### Setting the in-plane stress of LaYCo4P4 (C2/m) through the choice of biaxial strain in the (001) plane

At which biaxial strain in the (001) plane does the in-plane stress of LaYCo4P4 (C2/m) reach -5.72 GPa, within 0.50 GPa? PBE calculations in GPAW answer this. The available settings are -2, -1, +1 and +2 %, and no others.

Starting point: +1 %, giving 2.60 GPa. The value so far is too high. Since more stretching needs more tensile stress, the next setting is -1 %, which gives -2.89 GPa.

A straight line through the last two runs reaches the target near -2.0 %. The nearest available setting is -2 %, which gives -6.07 GPa. The result is close enough to -5.72 GPa, and the search ends here.